### Memo: strain along [0001] under uniaxial stress needed to reach a target density for ScInN2 (R-3m)

This memo reports a search for the strain along [0001] under uniaxial stress at which ScInN2 (R-3m) has a density of 6.224 g/cm³, to within 0.004 g/cm³. All runs use PBE in SIESTA. Only the following settings can be checked: -0.75, 0, +0.75 and +1.5 %.

Starting at 0 % yields 6.284 g/cm³. The value so far is too high. Since stretching a crystal usually lowers its density, the next run moves to +1.5 %, which gives 6.226 g/cm³. That is within tolerance of the target, so the search stops here.